# Finding the share of La replaced by Y that gives La3AlO6 (Cmc2_1) a target density

The task was to determine at which share of La replaced by Y La3AlO6 (Cmc2_1) has a density of 5.01 g/cm³ to within 0.04 g/cm³. I answered it with SevenNet-0 runs in SevenNet. The available settings are limited to 0, 33.3, 66.7, 83.3 and 100 %, and I have no runs at any other value.

Starting point: 100 %, result 4.82 g/cm³. I started at the end of the available range and got a value that was too low. That leaves only the settings on one side, and I continued with 66.7 %, which gave 5.16 g/cm³. From a straight line through the last two runs I expected the target near 81 %. The run at 83.3 %, the nearest setting, gave 5.00 g/cm³. The result lies within the tolerance of the target, so no further runs are needed.